### Volume per atom of CdH2O2 (Cm) as a function of strain along [100] under uniaxial stress

Target: a volume per atom of 9.766 Å³ ± 0.005 Å³ for CdH2O2 (Cm). Parameter varied: strain along [100] under uniaxial stress. Method: PBEsol, Quantum ESPRESSO. Only the settings -2, -1, 0, +1 and +2 % are available for the calculations.

An initial run at 0 % returns 9.820 Å³. At this stage the result is too high, and stretching a crystal usually gives it more volume. Setting −2 % is therefore run next. It gives 9.768 Å³. This meets the target of 9.766 Å³ within the tolerance, and the search stops here.